## Selection of a crystal with a given density from crystals of four elements

A density of 4.84 g/cm³, within 0.20 g/cm³, is looked for among 11 crystals of four elements. Candidates are calculated singly with PBE in VASP.

The mean atomic mass is already known for each candidate and is listed below.

| candidate | mean atomic mass (u) |
|---|---|
| BaHfMn2O6 (R3) | 52.17 |
| La2LuYO6 (Cm) | 63.77 |
| NaLiAl2S4 (P3m1) | 26.52 |
| ScTaPb2O6 (Amm2) | 73.63 |
| Y2In3BAs6 (Cm) | 81.88 |
| Li2Nb2CdO7 (I4/mmm) | 35.34 |
| Hg4Te2SeS (P3m1) | 146.07 |
| NaFe4BiO8 (R3m) | 41.67 |
| HfTiBN (R3m) | 62.79 |
| HfTi3Si3Ge (Pm) | 59.87 |
| CsGaSO (Pmm2) | 62.67 |

Earlier results for crystals of four elements show that those with a higher mean atomic mass mostly have a higher density. This was used to guide the choice of candidates.

The search is started with La2LuYO6. Its density is found to be 7.14 g/cm³. The result is above the target. Li2Nb2CdO7, whose mean atomic mass is lower (35.34 u), is calculated next, and 4.93 g/cm³ is obtained. With this, the sought crystal is found, and no further candidates were calculated.